Calculations with PBE in VASP 6.6.1 were used to determine the thickness of a hydrogen-capped film with (110) faces at which Si (diamond) attains an ionisation energy of 4.687 eV, within 0.009 eV. Within this study, runs can be made at 5.8, 9.7, 13.6 and 17.4 Å and at no other setting.

The first run, at 17.4 Å, gives 4.660 eV.

9.7 Å was tried next, because the first run, made at the end of the range of settings, gave a value that was too low and left candidates on one side only. It gave 4.736 eV.

Bracketed between 9.7 Å and 17.4 Å, the target was approached with a run at 13.6 Å, which gives 4.683 eV.

Since this result is within the tolerance, no further runs were needed. In total, the search took three runs.